Target: a Debye temperature of 473.8 K for InCuO2 (R-3m), within 6.0 K. Parameter: share of In replaced by Sc. Method: r2SCAN in the unnamed code. Settings other than 0, 33.3, 66.7 and 100 % cannot be run.

Run 1 at 0 % gives 349.9 K. Because the first run was made at an end setting and gave a value below the target, the search can continue on one side only. The next run uses 33.3 % and gives 374.1 K. The change was in the right direction but too small. A run further on, at 66.7 %, yields 412.2 K. Continuing in the same direction, a run at 100 % gives 470.5 K. This meets the target of 473.8 K within the tolerance, and the search stops here.